## Adjusting the pressure to obtain a chosen change in volume per atom for ZnPbTe2 (R-3m)

To find the pressure at which ZnPbTe2 (R-3m) has a change in volume per atom of -5.2 %, within 0.2 %, a series of r2SCAN calculations was run in VASP 6.6.1. Runs can be performed at 1, 2, 3 and 4 GPa, and at no settings in between.

The search begins at 1 GPa, with a result of -1.9 %.
The opening run sat at one end of the available settings, and the value it produced was too high. The remaining candidates all lie on one side, so 3 GPa comes next. Its result is -5.2 %.
This is within the tolerance of the target, so the search ends here.